The target is a mean nearest-neighbour distance of 2.1643 Å for Sr2RuSnO6 (P4/mmm), with an accepted deviation of 0.0020 Å. The required pressure is found from a series of PET-OMat-S calculations in UPET. Calculations can be performed only at 0, 2, 4 and 8 GPa.

A first calculation at 0 GPa yields 2.1720 Å. So far the result is too high. It is known that pressure usually brings the atoms closer together. The search is therefore moved to 4 GPa, and 2.1552 Å is obtained. From a linear estimate based on the last two results, the target is expected near 1.8 GPa. The closest setting that can be used is 2 GPa, where 2.1634 Å is obtained. The target is thereby met within the tolerance, so no further runs are made.